At which pressure does the change in volume per atom of La2PdO4 (I4/mmm) reach -3.170 %, within 0.200 %? This is answered here by calculations with PBE in CP2K. The data set covers the settings 2, 4, 6 and 8 GPa and no others.

At 2 GPa, the starting point, the result is -1.588 %.

The search began at one boundary of the settings, where the value proved too high. Moving to the only side left, it tries 6 GPa and finds -4.398 %.

Drawing a straight line through the last two points gives about 4.3 GPa for the target. The nearest setting we can use is 4 GPa. It gives -3.047 %.

The value is within the tolerance, which completes the search after three runs.